This section describes a search for the biaxial strain in the (11-20) plane that brings the volume per atom of CdTe (wurtzite) to 35.294 Å³, within a tolerance of 0.060 Å³. All runs used r2SCAN in the unnamed code. Only the settings 0, +1, +2 and +3 % are accessible in these calculations.

At +2 %, the first calculation yields 36.025 Å³. At this point the value is too high. It is known that stretching a crystal usually gives it more volume. Following this, we chose 0 %, which gives 35.282 Å³. With this, the target of 35.294 Å³ is met within the tolerance, and the search is finished after two runs. An interpolation between the runs places the exact target of 35.294 Å³ at about +0.03 %.